### Finding a crystal with a set band gap among crystals of two elements

Aim: among 9 crystals of two elements, find one with a band gap of 0.89 eV (tolerance 0.20 eV). Each candidate is calculated in turn with mBJ, using VASP. All crystal structures had first been relaxed with LDA. The table gives the mean atomic mass of every candidate, already known before the search.

\begin{tabular}{lr}
\hline
candidate & mean atomic mass (u) \\
\hline
SiO2 (Fd-3m) & 20 \\
GeO2 (P3\_121) & 35 \\
SnO2 (P3\_221) & 50 \\
ZnSe (zinc blende) & 72 \\
ZrS2 (P4\_2/nmc) & 52 \\
ZrO2 (P4\_2/nmc) & 41 \\
Al2O3 (C2/m) & 20 \\
ZrSe2 (P4\_2/nmc) & 83 \\
GeTe2 (P3\_221) & 109 \\
\hline
\end{tabular}

For crystals of two elements, a higher mean atomic mass has mostly gone with a smaller band gap in earlier results. This guides the choice here.

The first crystal calculated is GeTe2, giving 0.00 eV. That is below the target. Moved to a lower mean atomic mass with ZrSe2, at 83 u. Result: 0.80 eV. Match found: this is the crystal that was looked for. Search closed.